Calculations at the PBE level in VASP 6.6.1 were used to locate the biaxial strain in the (001) plane at which GaIn2SbAs2 (Imm2) attains a volume per atom of 29.28 Å³, to within 0.05 Å³. Runs can be carried out only at -1.5, -0.75, 0, +0.75 and +1.5 %, with no intermediate settings.

The search starts at 0 % with a result of 29.78 Å³. With the current value too high, the choice of the next setting follows from the fact that stretching a crystal usually gives it more volume. Accordingly, -1.5 % is calculated next and yields 29.31 Å³. The value is within the tolerance, which ends the search.